TlPbI2Br (Pmmm): choosing the pressure to reach a target lattice parameter b

The target is a lattice parameter b of 5.64 Å for TlPbI2Br (Pmmm), with a tolerance of 0.01 Å. We vary the pressure and calculate each setting with PBEsol in CP2K. For this question the available settings are 0, 0.5, 1, 1.5 and 2 GPa. Intermediate values cannot be run.

The search begins at 0.5 GPa, with a result of 5.71 Å.

The result so far is too high, and pressure usually shortens the lattice parameters. On that basis the search continues with 1.5 GPa, which returns 5.64 Å. This meets the target of 5.64 Å within the tolerance, so no further runs are needed.